# Ba2TaBiO6 (R-3): adjusting biaxial strain in the (0001) plane to reach a chosen volume per atom

We want to find the biaxial strain in the (0001) plane at which the volume per atom of Ba2TaBiO6 (R-3) reaches 15.65 Å³, within 0.02 Å³. To answer this, we run calculations with PBEsol in the unnamed code. Only the settings -1.6, -0.8, 0, +0.8 and +1.6 % are open to us for calculations.

At 0 %, our first run yields 15.53 Å³.

So far the result is too low. We know that stretching a crystal usually gives it more volume. This points to +1.6 %, which yields 15.79 Å³.

From a linear estimate based on the last two runs, we expect the target near +0.74 %. We run at +0.8 %, the closest available setting, and obtain 15.65 Å³.

This lies within the tolerance of the target, so the search ends after three runs.